Here the task is to find, among 8 crystals that contain zinc, a crystal whose effective electron mass is 0.181 mₑ, with a tolerance of 0.010 mₑ. Each candidate is calculated separately with r2SCAN, running VASP 6.6.1.

Earlier calculations give me the band gap for each candidate, as follows.

```json
[
  {"candidate": "Zn5Se2S3", "structure": "R3m", "band gap (eV)": 2.0},
  {"candidate": "MgZn2GaInO6", "structure": "Pm", "band gap (eV)": 1.4},
  {"candidate": "Zn2PHO5", "structure": "P-1", "band gap (eV)": 4.0},
  {"candidate": "Zn5HgS6", "structure": "P3m1", "band gap (eV)": 1.4},
  {"candidate": "Mg3Zn3In4N8", "structure": "C2", "band gap (eV)": 0.3},
  {"candidate": "Zn4SiSn3P8", "structure": "C2", "band gap (eV)": 1.5},
  {"candidate": "Zn3SeS2", "structure": "R3", "band gap (eV)": 2.4},
  {"candidate": "Zn3Cd2Te3Se2", "structure": "Cm", "band gap (eV)": 1.2}
]
```

Earlier results tell me that, for crystals that contain zinc, the effective electron mass mostly follows the band gap. This guides which candidate I try next. The first candidate is Zn2PHO5. It gives 0.424 mₑ. Too high, then. I move to Zn5Se2S3, whose band gap is smaller at 2.0 eV, and get 0.168 mₑ. From a linear estimate based on the last two results, the target should lie near a band gap of 2.1 eV. The closest remaining candidate is Zn3SeS2 (2.4 eV). It gives 0.177 mₑ. The result lies within the tolerance of the target, which makes this the crystal I wanted.